To determine at which number of layers the band gap of SnS2 (P6_3mc) comes to 1.79 eV (within 0.01 eV), we performed a series of rSCAN calculations with VASP 6.6.1. Prior to these calculations, all structures were relaxed with r2SCAN+D3(BJ). Runs can be carried out only at 1, 2, 3 and 4 layers, with no intermediate settings.

The first run, at 1 layer, gives 1.96 eV. With the first run placed at one end of the range of settings and its result too high, all remaining candidates lie on a single side. Among them, 3 layers comes next, and it gives 1.79 eV. This value is within the tolerance, so the search ends after two runs.